This section looks for one among 11 point defects in crystals that contain hafnium with a change in volume per atom of −2.3 %, within 0.2 %. Candidates are calculated one at a time with r2SCAN+SOC in the unnamed plane-wave code. For each candidate, the distance to the site's neighbours is already known from earlier calculations. The following table gives these values.

```
candidate  crystal structure                      defect  mean distance to neighbours (Å)
HfC                rock salt  Bi-doped, cell of 32 atoms                             2.43
Hf2Ti5N7                C2/m  Sn-doped, cell of 28 atoms                             2.19
HfWN2                  P-6m2                      25% Zr                             2.36
HfSi                    Pnma                      25% Nb                             2.70
HfN                rock salt  As-doped, cell of 54 atoms                             2.47
HfTiSiC                   Pm  Ga-doped, cell of 32 atoms                             2.61
ZrHf3                   Pmm2                      25% Nb                             3.13
Hf4Co7Ge6              Im-3m                    14.3% Ni                             2.51
HfNi2Si2              I4/mmm   W-doped, cell of 45 atoms                             2.93
Hf3N4                  I-43d  As-doped, cell of 28 atoms                             2.72
HfB2                  P6/mmm  Nb-doped, cell of 24 atoms                             2.49
```

Earlier results for point defects in crystals that contain hafnium show that those with a larger distance to the site's neighbours mostly have a smaller change in volume per atom. This guides the choice. The search starts with As-doped HfN. It gives 2.5 %. Since this is too high, HfSi with 25% Nb is chosen next. Its distance to the site's neighbours, 2.70 Å, is larger. It gives −2.4 %. That matches the target. No further crystal needs to be checked.